# Selecting a crystal from crystals that contain oxygen by its density

Which of 12 crystals that contain oxygen has a density of 7.9 g/cm³, within 0.2 g/cm³? To answer this, the density was calculated one candidate at a time using SevenNet-0 in SevenNet 0.13.0. The following table gives the mean atomic mass of each candidate, which was known before the search.

```
candidate,structure,mean atomic mass (u)
Y2Hf2O7,C2/m,58.8
LaTiO3,I4/mcm,47.0
Ru2SnPbO6,P4/mmm,62.4
Mg2Zn5O7,Cm,34.8
YSc2Al3O9,Cmmm,26.9
HfTiO4,P-42_1m,48.4
InCuO,Aem2,64.8
Os2Bi2O7,Fd-3m,82.8
Mn2ZnO4,I4_1/a,34.2
ZrRuPb2O6,Fm-3m,70.3
YTaSiGeO8,I-4,41.5
In6IrGe2O8,Fm-3m,67.9
```

Since earlier results for crystals that contain oxygen show that a higher mean atomic mass generally comes with a higher density, this was used as a guide in the search. The search begins with InCuO, for which the calculation gives 6.3 g/cm³. The value is below the target, so the search moves to a candidate with a higher mean atomic mass. This is Os2Bi2O7, whose mean atomic mass is 82.8 u, and it gives 10.6 g/cm³. From a linear estimate based on the last two results, the target lies at a mean atomic mass of about 71.5 u. I therefore chose ZrRuPb2O6, the nearest remaining candidate with 70.3 u, which gives 8.5 g/cm³. According to a straight line through the last two results, a mean atomic mass of about 66.7 u should meet the target. The closest of the remaining crystals is In6IrGe2O8, with 67.9 u, which gives 7.1 g/cm³. Because none of the untried candidates has a mean atomic mass between 67.9 u and 70.3 u, which is where the results and the search rule place the wanted crystal, we stopped after four runs. The closest value belonged to ZrRuPb2O6, namely 8.5 g/cm³.